# Volume per atom of SiC (wurtzite) as a function of strain along [11-20] under uniaxial stress

We search for the strain along [11-20] under uniaxial stress that brings the volume per atom of SiC (wurtzite) to 10.35 Å³ within 0.01 Å³, using Tersoff in LAMMPS. The setup permits calculations at -2.25, -1.5, -0.75 and 0 % and at no other settings.

We start at -1.5 % and obtain 10.25 Å³. The current result is too low, and stretching a crystal usually gives it more volume. The search therefore tries -0.75 % next and obtains 10.30 Å³. The linear estimate from the last two runs puts the target near 0.00 %. We run the closest setting, 0 %, and get 10.36 Å³. That result meets the tolerance, and the search ends after three runs.